The aim is to find which of 14 crystals of two elements has a density of 4.64 g/cm³, to within 0.60 g/cm³. The density is calculated for one candidate at a time with EAM in LAMMPS 22 Jul 2025.

The mean atomic mass of each candidate is already known and is listed below.

```
candidate,mean atomic mass (u)
Ta4W5 (P-3m1),183
TaW (Fd-3m),182
NiPd (Pmmn),83
Al5Ni2 (R-3m),36
W4Mo3 (Fmm2),146
CoCu (I4_1/amd),61
TiAg3 (P6_3/mmc),93
MgAl (Fd-3m),26
Ag4Mo (I4/m),105
AlCu7 (P-6m2),59
ZrNi (CsCl type),75
CoAg3 (Pmmm),96
Ti3Ag (Cu3Au type),63
CoNi (NiAs type),59
```

Candidates are picked using a trend seen in earlier results for crystals of two elements, where a higher mean atomic mass mostly goes with a higher density.

1. The first candidate is MgAl, with a density of 2.21 g/cm³.
2. The result falls short of the target, so a crystal with a higher mean atomic mass is needed. AlCu7, with 59 u, gives 7.86 g/cm³.
3. A straight line through the last two results puts the target at a mean atomic mass of about 40 u. Of the candidates left, Al5Ni2 comes nearest (36 u), and it gives 4.32 g/cm³.

With this result the crystal sought has been found, and the search ends.